Here we ask which of 12 crystals of space group I-4m2 comes within 0.08 km/s of a longitudinal speed of sound of 5.10 km/s. Calculations with Stillinger-Weber in LAMMPS are run for one candidate after another.

Earlier calculations give us a starting point: the volume per atom of each candidate, shown in the table below.

| candidate | volume per atom (Å³) |
|---|---|
| Hg3Te2S | 30.6 |
| Zn2CdS3 | 21.3 |
| Zn7Se2S5 | 20.7 |
| Zn5Te4Se | 27.2 |
| CdHgSeS | 26.4 |
| ZnHg2Te3 | 31.8 |
| Cd3SeS2 | 25.8 |
| Hg3TeS2 | 27.7 |
| Zn5TeSe2S2 | 22.9 |
| CdHg2S3 | 25.0 |
| Zn5Te3Se2 | 26.2 |
| Cd2HgSe2S | 26.9 |

When choosing among crystals of space group I-4m2, it helps that a larger volume per atom has mostly gone with a lower longitudinal speed of sound in earlier results for such crystals. We let this guide the search. Starting with CdHg2S3, we find a longitudinal speed of sound of 3.95 km/s. The result is below the target. We therefore move to a smaller volume per atom and try Zn7Se2S5 (20.7 Å³), which gives 5.19 km/s. From a straight line through the previous two results, the target should sit at a volume per atom near 21.0 Å³. The best match left is Zn2CdS3, whose volume per atom is 21.3 Å³, and it gives 5.12 km/s. So this crystal is the one we were searching for, and we can stop here.